Using VASP with SOGGA, we vary the biaxial strain in its plane for GeTeSe (single layer) until its maximum zone-centre phonon frequency without LO shift comes to 260.44 cm⁻¹, within 0.70 cm⁻¹. The setting can take the values -1, -0.5, 0, +0.5 and +1 %, and runs at intermediate settings are not possible.

At 0 %, the first result is 253.79 cm⁻¹. The result falls short of the target. To find the direction, we run at −0.5 % and obtain 258.29 cm⁻¹. The change was in the right direction but too small. The next run, at −1 %, yields 260.30 cm⁻¹. This is within the tolerance, so the search stops here.